The question here is the pressure at which the band gap of ZnCdSeS (P3m1) comes to 2.464 eV, within 0.009 eV. It is answered by calculations with PBE0 in VASP 6.6.1. The structures entering these calculations are those obtained earlier by relaxation with PBEsol. Calculations can be done at 0, 2, 4 and 6 GPa and at no other setting.

A first calculation at 2 GPa yields 2.448 eV. The value is too low. Since a single run does not show the direction, a second one follows at 4 GPa and gives 2.494 eV. The neighbouring settings 2 GPa and 4 GPa give results on either side of 2.464 eV, but neither lies within the tolerance. The closer of the two is 2 GPa, with 2.448 eV. A straight line between the two results reaches 2.464 eV at about 2.7 GPa.